The task is to find which of 9 crystals of space group Cm comes to an effective electron mass of 1.362 mₑ, allowing 0.030 mₑ. The candidates are calculated with LDA in CP2K 2026.2, one at a time. For the relaxation of the crystal structures, PBEsol was used, a different method from the one behind these values.

The minimum direct gap of each candidate is already known from earlier calculations and is listed in the table below.

| candidate | minimum direct gap (eV) |
|---|---|
| ZnHgPb2S4 | 0.816 |
| MgGe2SnN4 | 1.391 |
| LaYSc2O6 | 3.349 |
| Cs4P2S5 | 2.078 |
| Mg2GeS2O2 | 0.855 |
| Y3Al2GaIn2N8 | 1.391 |
| MgZn3Cd2O6 | 0.365 |
| ScAlGa2In2N6 | 1.465 |
| Al3In2BN6 | 1.664 |

Earlier results for crystals of space group Cm show that those with a larger minimum direct gap mostly also have a larger effective electron mass. This was used to guide the choice of candidates.

The first calculation is for MgZn3Cd2O6 and gives 0.103 mₑ.

The value is too low. The next choice is therefore LaYSc2O6, which has a larger minimum direct gap of 3.349 eV, and its result is 1.356 mₑ.

The result is within the tolerance, which means this crystal is the answer, found after two runs.